Sr6GaN5 (P6_3/mcm): finding the biaxial strain in the (0001) plane that gives the wanted density

Target: a density of 4.29 g/cm³ for Sr6GaN5 (P6_3/mcm), within 0.01 g/cm³. To get there, the biaxial strain in the (0001) plane is changed and each run is calculated in VASP with PBEsol. Runs can be done only at 0, +1, +2 and +3 %.

Run 1, at 0 %, yields 4.50 g/cm³.

So far the value is too high. Known from physics: stretching a crystal usually lowers its density. Next run uses +1 % and gives 4.43 g/cm³.

A straight line through the last two runs reaches the target at about +3.0 %. The nearest available setting is +3 %, which gives 4.29 g/cm³.

Target reached, and the search ends after three runs.